## Identification of a crystal with a specified formation energy among crystals that contain mercury

The following question is considered: which of 14 crystals that contain mercury has a formation energy of −0.518 eV/atom, within 0.030 eV/atom? The formation energy is obtained with PBEsol in VASP, one candidate after another.

Earlier calculations provide the mean nearest-neighbour distance for every candidate. These values are collected in the following table.

\begin{tabular}{lr}
\hline
candidate & mean nearest-neighbour distance (Å) \\
\hline
Mg3HgTe3S (Pmm2) & 2.63 \\
Mg3Hg2S5 (I-4m2) & 2.48 \\
Zn2BeHgTe4 (C2) & 2.59 \\
Zn3HgSe4 (P-4m2) & 2.47 \\
CdHgSeS (I-4m2) & 2.57 \\
Cu2HgSnS4 (I-42m) & 2.34 \\
MgCdHg4O6 (P3m1) & 2.14 \\
MgZnCd2Hg2O6 (Cm) & 2.07 \\
Cd3Hg4Se3S4 (R3m) & 2.56 \\
Cd5HgTe5S (Cm) & 2.72 \\
ZnHg2PbTe4 (Aem2) & 2.77 \\
HgTe (rock salt) & 3.00 \\
Cd5HgTeSe5 (P3m1) & 2.66 \\
Hg5TeSe2S2 (I-4m2) & 2.63 \\
\hline
\end{tabular}

In earlier results for crystals that contain mercury, the formation energy mostly rises with the mean nearest-neighbour distance, a larger mean nearest-neighbour distance going with a higher formation energy. This trend guides the selection.

For the first candidate, Zn2BeHgTe4, the calculation gives −0.293 eV/atom.

A crystal with a smaller mean nearest-neighbour distance is needed because the last value is too high. The choice falls on Zn3HgSe4 (mean nearest-neighbour distance 2.47 Å), which gives −0.536 eV/atom.

The result lies within the tolerance of the target, so this is the crystal that was looked for, and the search is concluded after two runs.